**Finding the biaxial strain in the (11-20) plane at which TaB2 (P6/mmm) reaches a target Fermi velocity**

In this section I look for the biaxial strain in the (11-20) plane that brings the Fermi velocity of TaB2 (P6/mmm) to 9.275 ×10⁵ m/s, within 0.010 ×10⁵ m/s, with calculations done in VASP 6.6.1 at the LDA level. These calculations start from crystal structures which had been relaxed with PBEsol beforehand. Only the settings -3, -2, -1 and 0 % were available for the runs.

The first run, at 0 %, gives 9.082 ×10⁵ m/s.

A value below the target was obtained in the first run, which used a setting at one end of the range. The search is therefore continued on the one remaining side, with -1 %. The result is 9.226 ×10⁵ m/s.

Since the last change moved the value the right way but not far enough, I went further to -2 %, where the result is 9.274 ×10⁵ m/s.

This meets the target of 9.275 ×10⁵ m/s within the tolerance, which brought the search to an end.